### Determination of the strain along [0001] under uniaxial stress at which BaInAuAs2 (P3m1) attains a specified maximum zone-centre phonon frequency without LO shift

For BaInAuAs2 (P3m1), runs with MACE-MPA-0 in MACE 0.3.16 were used to locate the strain along [0001] under uniaxial stress that gives a maximum zone-centre phonon frequency without LO shift of 155.25 cm⁻¹ ± 1.00 cm⁻¹. Results exist for the settings -3, -1.5, 0, +1.5 and +3 % only. Intermediate settings were not computed.

The first run, at 0 %, gives 159.31 cm⁻¹. The value is too high, and a single point does not indicate the direction of change. A second run at −3 % gives 171.05 cm⁻¹. On a straight line through the last two results, the target lies at approximately +1.0 %. At +1.5 %, the closest available setting, the value is 155.64 cm⁻¹. The result is close enough to 155.25 cm⁻¹, so no further runs are needed. The search took three runs.